### Finding the pressure at which In2Ag2Au (Aea2) reaches a given mean nearest-neighbour distance

The task is to determine at which pressure the mean nearest-neighbour distance of In2Ag2Au (Aea2) comes to 2.70 Å within 0.01 Å. Each run is a PET-OMAD-S calculation in UPET. We are restricted to the settings 0, 2, 4 and 8 GPa, and no other runs can be performed.

A first calculation at 0 GPa yields 2.74 Å. So far the value is too high. Since pressure usually brings the atoms closer together, the next setting should lie on the side that corrects this, and we therefore try 2 GPa, which gives 2.72 Å. Drawing a straight line through the last two results, we expect the target near 4.0 GPa. We therefore run at 4 GPa, the closest setting available, and obtain 2.70 Å. The result is within the tolerance of the target, so we stop here, having made three runs.